## Finding a crystal with a given defect formation energy among point defects in crystals that contain strontium

The goal is a defect formation energy of 5.2 eV, within 0.3 eV, among 15 point defects in crystals that contain strontium. Each candidate is calculated in turn, using MACE-MPA-0 in MACE 0.3.16. The table below lists the outward shift of the neighbours for each candidate, as known from earlier calculations.

| candidate | crystal structure | defect | mean outward shift of neighbours (Å) |
|---|---|---|---|
| SrCaCu2O4 | P4/mmm | Ca vacancy, cell of 31 atoms | 0.150 |
| NaSrAs | P-62m | Na vacancy, cell of 26 atoms | -0.031 |
| BaSrPt2As2 | P-3m1 | Pt vacancy, cell of 23 atoms | 0.039 |
| Sr2Zr7O16 | R-3 | O vacancy (site 1 of 4), cell of 24 atoms | 0.179 |
| BaSrH4 | P4/mmm | H vacancy, cell of 23 atoms | -0.028 |
| SrNi2As2 | I4/mmm | Ni-on-As antisite, +3% biaxial strain in the (001) plane, cell of 25 atoms | 0.170 |
| SrCaC2O6 | Pmc2_1 | Ca vacancy, cell of 39 atoms | 0.278 |
| SrMg2FeH8 | P-3m1 | Fe-on-Mg antisite, cell of 36 atoms | -0.217 |
| Sr2Al2GaGe | Pmm2 | Ge vacancy, cell of 23 atoms | -0.136 |
| SrSiN2 | P2_1/c | Sr vacancy, cell of 31 atoms | 0.077 |
| SrLaGaO4 | I4mm | Ga vacancy, cell of 34 atoms | 0.112 |
| Sr3Ti2NbO9 | P4/mmm | Sr vacancy (site 2 of 2), cell of 29 atoms | 0.070 |
| Sr2HfTiO6 | I4/m | Sr vacancy, cell of 39 atoms | 0.106 |
| SrCaRu2O6 | Amm2 | O vacancy (site 2 of 4), cell of 29 atoms | 0.101 |
| BaSrTiO4 | I4mm | Ba vacancy, cell of 34 atoms | 0.095 |

Earlier results for point defects in crystals that contain strontium show that those with a larger outward shift of the neighbours mostly have a higher defect formation energy. This guides the choice of candidates.

We start with the Ba vacancy in BaSrTiO4, which gives 6.6 eV.

Too high. Moving to a smaller outward shift of the neighbours, we try the Pt vacancy in BaSrPt2As2 (0.039 Å) and get 1.1 eV.

The linear estimate from the last two results is an outward shift of the neighbours of about 0.081 Å. The Sr vacancy in SrSiN2, with 0.077 Å, is nearest among those left and gives 4.3 eV.

An outward shift of the neighbours between 0.077 Å and 0.095 Å is what the results so far and the search rule ask for. None of the untried candidates has one, so the search closes without a hit. The nearest value was 4.3 eV, for the Sr vacancy in SrSiN2.